Screening of crystals that contain indium for a target band gap

This search looked for a crystal among 15 crystals that contain indium with a band gap of 1.277 eV, within 0.060 eV. The band gap was computed one candidate at a time, with HSE06+D3(BJ) in VASP 6.6.1. The crystal structures used here had been relaxed beforehand with PBE. The following table lists the candidates with their mean atomic mass, which did not need to be calculated.

<table>
<tr><th>candidate</th><th>structure</th><th>mean atomic mass (u)</th></tr>
<tr><td>NaInTe2</td><td>I4/mcm</td><td>98</td></tr>
<tr><td>Al3InSb2As2</td><td>Cmm2</td><td>74</td></tr>
<tr><td>AlGaIn2AsP3</td><td>Pm</td><td>62</td></tr>
<tr><td>Cs2InAgBr6</td><td>Fm-3m</td><td>97</td></tr>
<tr><td>InSb</td><td>zinc blende</td><td>118</td></tr>
<tr><td>GaInAs2</td><td>P3m1</td><td>84</td></tr>
<tr><td>Al3InSb3As</td><td>R3m</td><td>79</td></tr>
<tr><td>InCuSe2</td><td>P3m1</td><td>84</td></tr>
<tr><td>AlInS3</td><td>P6_3/mmc</td><td>48</td></tr>
<tr><td>InCuTe2</td><td>P3m1</td><td>108</td></tr>
<tr><td>AlIn2As2P</td><td>I-4m2</td><td>73</td></tr>
<tr><td>Cs2InAuBr6</td><td>Fm-3m</td><td>106</td></tr>
<tr><td>AlIn5P6</td><td>P3m1</td><td>66</td></tr>
<tr><td>GaInBiAs</td><td>R3m</td><td>117</td></tr>
<tr><td>In3AsP2</td><td>C222_1</td><td>80</td></tr>
</table>

The choice was guided by earlier results for crystals that contain indium, in which a higher mean atomic mass was mostly found together with a smaller band gap.

The search began with Al3InSb2As2. Its band gap came out as 1.117 eV.

Because the result was too low, the search turned to a lower mean atomic mass. AlIn5P6, with a mean atomic mass of 66 u, gave 1.523 eV.

A linear estimate from the last two results placed the target at a mean atomic mass of about 71 u. The nearest candidate left was AlIn2As2P (73 u), which gave 1.249 eV.

The result was within the tolerance, so this crystal was the one looked for.